The aim is to find, among 10 films with (001) faces, a crystal whose ionisation energy is 5.31 eV to within 0.10 eV. Candidates are calculated one after another using PBE in GPAW 26.7.0. For each candidate, the band gap has already been calculated. These values are as follows.

```
candidate	crystal structure	film	band gap (eV)
AgBr(001)	rock salt	14.6 Å	0.795
Ge5Se2O8(001)	–	9 Å, Se at the surface	1.204
YVO4(001)	I4_1/a	8.5 Å	2.630
NbNO(001)	P2_1/c	7.7 Å	1.714
ZnSnO3(001)	C2/m	15.3 Å	1.635
KNa2AuO2(001)	Pnnm	5.9 Å	0.940
NbInO4(001)	P2/c	10.4 Å	2.546
SiGe(001)	Pmma	5.6 Å, H-capped	1.875
MgZnO2(001)	I4_1/amd	6.5 Å	1.238
HfSnO4(001)	P2/c	10.6 Å	2.181
```

For films with (001) faces, previous results indicate that the ionisation energy is mostly higher where the band gap is larger. The choice of candidates is guided accordingly.

The first result, for NbInO4(001), is 6.74 eV.

The last value being too high, SiGe(001) follows, with a smaller band gap of 1.875 eV. It returns 5.26 eV.

With this result inside the tolerance, the crystal is identified and the search stops.